Using GPAW with PBE, we screen 10 crystals that contain scandium one by one for a band gap of 3.5 eV within 0.1 eV. The volume per atom of each candidate is known from earlier calculations, as listed below.

| candidate | volume per atom (Å³) |
|---|---|
| La2ScAl3O9 (Cmmm) | 10.69 |
| MgSc2Tl (Heusler) | 22.76 |
| ScSi4Sn3 (Pm-3m) | 22.27 |
| Y2ScAlO6 (R-3) | 11.63 |
| Sc2CS (P3m1) | 20.02 |
| ScPd5 (F-43m) | 16.76 |
| LaScNb2O8 (I-4) | 12.74 |
| ScB3N4 (P-43m) | 7.87 |
| Sc2CoRuO6 (C2/m) | 11.04 |
| ScAlGa2Se6 (R3) | 22.62 |

Earlier results show that crystals that contain scandium with a larger volume per atom mostly have a smaller band gap. The selection follows this trend.

Y2ScAlO6 is tried first, with a band gap of 4.4 eV. Too high. A larger volume per atom is needed, so LaScNb2O8 (volume per atom 12.74 Å³) is calculated, giving 3.5 eV. This is the crystal sought, found after two runs.